**Screening cadmium-doped crystals for a target substitution energy**

Using SevenNet-0 in SevenNet 0.13.0, the substitution energy is calculated for candidates from 14 cadmium-doped crystals in turn until one lies within 0.2 eV of 1.0 eV. Earlier calculations provide the change in volume per atom of all candidates. They are collected in the table below.

```
candidate    crystal structure                                                               defect  change in volume (%)
AlGaIn2N4                 P3m1                                           Cd-doped, cell of 32 atoms                   3.3
Nb3Ga                    Pm-3n                                           Cd-doped, cell of 32 atoms                   1.0
Cr2AlB2                   Cmmm    Cd-doped, +1% biaxial strain in the (100) plane, cell of 25 atoms                   1.1
Al2SiO5                   Pnma                                           Cd-doped, cell of 32 atoms                   3.0
GaIn2Sb3                  Imm2                                           Cd-doped, cell of 30 atoms                   0.9
InAs                  wurtzite                                           Cd-doped, cell of 36 atoms                  -0.2
LiF                     I4/mmm  Cd-doped, +0.5% biaxial strain in the (001) plane, cell of 32 atoms                   7.6
TiZnO3                     R3c                                           Cd-doped, cell of 40 atoms                   1.5
Li3Bi                    Fm-3m                                           Cd-doped, cell of 32 atoms                   3.0
ScAlIn2N4                 P2/m    Cd-doped, −1% biaxial strain in the (001) plane, cell of 32 atoms                   0.2
Al2Ga2Sb3As                R3m                                           Cd-doped, cell of 32 atoms                   0.9
Ta2NbAl12W                Pmmm                                           Cd-doped, cell of 32 atoms                   1.1
InF3                      R-3c                                           Cd-doped, cell of 32 atoms                   2.9
AlGa5N6                   P3m1                                           Cd-doped, cell of 48 atoms                   1.6
```

In earlier results for cadmium-doped crystals, the change in volume per atom and the substitution energy mostly rise together: a larger change in volume per atom comes with a higher substitution energy. This is used to select candidates.

1. The first candidate is Cd-doped InF3, with a substitution energy of 3.5 eV.
2. Since the value is above the target, a crystal with a smaller change in volume per atom is chosen next. This is Cd-doped Al2Ga2Sb3As (0.9 %), which gives 0.2 eV.
3. Joining the two most recent results by a straight line indicates a change in volume per atom of about 1.4 %. Among those left, Cd-doped TiZnO3 (1.5 %) lies nearest and gives 0.8 eV.

This is within the tolerance. The search ends after three runs with this crystal.